**Crystals that contain hafnium: a search by Debye temperature**

Which of 13 crystals that contain hafnium has a Debye temperature of 236.15 K, within 10.00 K? The Debye temperature is calculated for one candidate at a time, with PET-OMAD-S in UPET 0.3.1.

Earlier calculations provide the mean nearest-neighbour distance. The table shows it for each candidate.

```
candidate      structure  mean nearest-neighbour distance (Å)
Hf2WMoSi8           Cmm2                               2.6260
Zr3Hf               Imm2                               3.1239
HfAlPd2         P6_3/mmc                               2.6282
HfTa2C3           P2_1/m                               2.2294
HfCu2HgSeS3           Cm                               2.3384
ZrHfTi2Si4Ge4         C2                               2.6288
Hf2Ti3VN6             Cm                               2.0831
HfWC2             P4/mmm                               2.2188
HfWC                P3m1                               2.1744
HfSiC2             P-4m2                               1.9885
HfSnS4              P2_1                               2.5004
Hf3Nb2N5            C2/m                               2.1947
ZrHfTiN3           P-3m1                               2.1915
```

Among crystals that contain hafnium, earlier results link mean nearest-neighbour distance and Debye temperature. A larger mean nearest-neighbour distance mostly means a lower Debye temperature. We pick candidates on that basis.

The calculation for Hf2Ti3VN6 comes first. It gives a Debye temperature of 633.04 K.

Too high. Next is ZrHfTi2Si4Ge4, whose mean nearest-neighbour distance is larger (2.6288 Å). The result is 468.86 K.

Above the target. The next candidate, Zr3Hf, has a larger mean nearest-neighbour distance of 3.1239 Å. It gives 238.70 K.

This is the crystal we were looking for.